Task: find which of 10 crystals with the Heusler structure has an entropy at 298 K of 35.84 J/(K·mol of atoms), within 0.60 J/(K·mol of atoms). Entropy at 298 K is calculated one candidate at a time with PET-OMAD-S in UPET 0.3.1.

The mean nearest-neighbour distance of each candidate is known from earlier calculations and is listed below.

```
candidate  mean nearest-neighbour distance (Å)
MgInNi2                                   2.64
TiTaMo2                                   2.74
ScGaPd2                                   2.72
AlGaCo2                                   2.45
LiGa2Pt                                   2.63
LuZrRu2                                   2.82
YCu2Sn                                    2.83
YAu2Sn                                    3.00
Y2ZnHg                                    3.12
AlRu2W                                    2.63
```

Earlier results for crystals with the Heusler structure show that those with a larger mean nearest-neighbour distance mostly have a higher entropy at 298 K. This guides the choice of the next candidate. First run: YCu2Sn, giving 40.55 J/(K·mol of atoms). ScGaPd2 follows, chosen for its smaller mean nearest-neighbour distance of 2.72 Å. Result: 39.10 J/(K·mol of atoms). Estimating linearly, the target corresponds to a mean nearest-neighbour distance of about 2.47 Å. AlGaCo2, at 2.45 Å, is run next and gives 24.94 J/(K·mol of atoms). Linear estimate: mean nearest-neighbour distance near 2.66 Å. The nearest remaining candidate, MgInNi2 at 2.64 Å, gives 32.92 J/(K·mol of atoms). The search rule, applied to the data collected, narrows the required mean nearest-neighbour distance to between 2.64 Å and 2.72 Å. None of the candidates still untested lies inside these limits. MgInNi2 came closest, with 32.92 J/(K·mol of atoms). The search is therefore stopped without a crystal that meets the target of 35.84 J/(K·mol of atoms).